Out of 9 films with (110) faces that contain antimony, which has a net spin moment per atom of 1.172 μB, within 0.060 μB? I computed candidates one after another with PBEsol in VASP.

Here are the candidates with their mean nearest-neighbour distance, taken from earlier calculations:

| candidate | crystal structure | film | mean nearest-neighbour distance (Å) |
|---|---|---|---|
| HoSb(110) | rock salt | 4.3 Å | 3.0171 |
| TiZnFe2Sb2(110) | – | 8 Å, Zn at the surface | 2.3977 |
| DyNiSb(110) | half-Heusler | 4.4 Å | 2.5310 |
| MnNi2Sb(110) | Heusler | 4.2 Å | 2.4843 |
| ScTiFe2Sb2(110) | – | 8 Å, Sc at the surface | 2.4760 |
| TiFeSb(110) | – | 8 Å, Ti at the surface | 2.4061 |
| MnCo2Sb(110) | Heusler | 6.3 Å | 2.4629 |
| MnNiSb(110) | half-Heusler | 6.2 Å | 2.4710 |
| MnPtSb(110) | half-Heusler | 10.9 Å | 2.6057 |

For films with (110) faces that contain antimony, previous calculations show mean nearest-neighbour distance and net spin moment per atom mostly rising together: a larger mean nearest-neighbour distance, a larger net spin moment per atom. The choice follows from that.

1. Starting with DyNiSb(110): 1.597 μB.
2. Since the value is too high, the next candidate is TiFeSb(110), whose mean nearest-neighbour distance is smaller (2.4061 Å). Result: 0.306 μB.
3. A linear estimate from the last two points gives a mean nearest-neighbour distance of about 2.4899 Å. MnNi2Sb(110) (2.4843 Å) is nearest and gives 1.199 μB.

It matches 1.172 μB, which ends the search after three runs.